Matching a given minimum optical phonon frequency among crystals of space group P3m1

Calculations with PBEsol in GPAW 26.7.0 are used to identify, among 12 crystals of space group P3m1, a crystal with a minimum optical phonon frequency of 46.70 cm⁻¹, within 5.00 cm⁻¹. Candidates are taken one at a time. The mean nearest-neighbour distance of each candidate, known from earlier calculations, is listed in the following table.

| candidate | mean nearest-neighbour distance (Å) |
|---|---|
| Mg3Te2Se | 2.6749 |
| MgZnPI | 2.4421 |
| Sn2PbC3 | 2.1870 |
| Cd2PI | 2.5878 |
| AlGaBi2 | 2.7392 |
| GaBPN | 1.7765 |
| MgHgSe2 | 2.6019 |
| Ca2SbCl | 2.8679 |
| ZnSiN2 | 1.7831 |
| CuAgI2 | 2.6419 |
| AlGa2As3 | 2.4608 |
| AlInSbP | 2.4895 |

Earlier results for crystals of space group P3m1 show that a larger mean nearest-neighbour distance mostly goes with a lower minimum optical phonon frequency. This tendency guided the choice of candidates.

1. The search begins with MgHgSe2, which gives 32.30 cm⁻¹.
2. To raise the result, a candidate with a smaller mean nearest-neighbour distance is selected: AlInSbP (2.4895 Å), giving 46.12 cm⁻¹.

Its value lies within the tolerance, and it is thus the crystal sought.